Calculations with HSE06+D3 in VASP 6.6.1 are used to determine the pressure at which H4SeC7 (Pbca) has a lattice parameter a of 6.33 Å, within 0.01 Å. Runs can be carried out at 0, 1, 2 and 4 GPa, and at no other settings.

The search begins at 1 GPa, where the result is 6.40 Å. It is known that pressure usually shortens the lattice parameters. With the current value too high, the search therefore continues at 2 GPa, where the result is 6.33 Å. With this value inside the tolerance, no further runs are needed.